Calculations with PBEsol, performed in GPAW 26.7.0, are used to locate the biaxial strain in the (100) plane at which ZrHf2WC4 (C2/m) has a density of 12.04 g/cm³, within 0.01 g/cm³. Within this study, a crystal can be computed at -1.5, -1, -0.5 and 0 % only.

At −0.5 %, the starting point, the calculation returns 12.12 g/cm³. It is well established that stretching a crystal usually lowers its density. As the current result was too high, the setting 0 % was the sensible next choice, and it returned 12.04 g/cm³. That meets the target: at 0 %, the value is 12.04 g/cm³, and the search ends after two runs.